Goal: the biaxial strain in the (11-20) plane at which Ti2Co2NiSi4 (P3m1) has a density of 5.19 g/cm³, within 0.01 g/cm³. Calculations with MACE-MPA-0 in MACE 0.3.16. Only -1.5, -0.75, 0, +0.75 and +1.5 % are available as settings.

First run at 0 %: 5.12 g/cm³. So far the value is too low. It is known that stretching a crystal usually lowers its density, so the next run uses −0.75 % and gives 5.15 g/cm³.

A straight line through the last two results points to about −1.75 %. −1.5 % is the nearest setting and gives 5.19 g/cm³. The target of 5.19 g/cm³ is met within tolerance, so the search stops here.